Screening of crystals that contain nitrogen by formation energy

A crystal with a formation energy of -1.506 eV/atom, to within 0.070 eV/atom, is to be found among 11 crystals that contain nitrogen. Each candidate is calculated in turn with r2SCAN+rVV10 in the unnamed code.

Listed below, for each candidate, is the mean nearest-neighbour distance as obtained in earlier calculations.

| candidate | mean nearest-neighbour distance (Å) |
|---|---|
| Ti2Nb2CN3 (P4mm) | 2.1218 |
| AlIn2N3 (Cmc2_1) | 2.0170 |
| YAlInN3 (P3m1) | 2.2362 |
| B3P2N (Cmcm) | 1.5900 |
| MgCN2 (P6_3/mmc) | 1.4648 |
| NbN (WC type) | 2.2267 |
| Ga3AsN2 (Cmc2_1) | 2.0450 |
| YSc5N6 (C2/m) | 2.2453 |
| Hf3N2O3 (Cmcm) | 2.0817 |
| Sc4BN5 (C2/m) | 2.0737 |
| TeH5C5N3 (P-1) | 1.2099 |

In the earlier results for crystals that contain nitrogen, the formation energy was mostly lower for crystals whose mean nearest-neighbour distance is larger. This trend guided the order in which candidates were examined.

First, YSc5N6 is calculated, giving a formation energy of -2.197 eV/atom. With the result too low, Ga3AsN2 is taken next, as its mean nearest-neighbour distance of 2.0450 Å is smaller. It gives -0.443 eV/atom. A straight line through the last two results puts the target at a mean nearest-neighbour distance of about 2.1664 Å. Of the remaining candidates, Ti2Nb2CN3 comes closest with 2.1218 Å, and it gives -1.461 eV/atom. The target -1.506 eV/atom is thereby met, so this crystal was taken as the one looked for.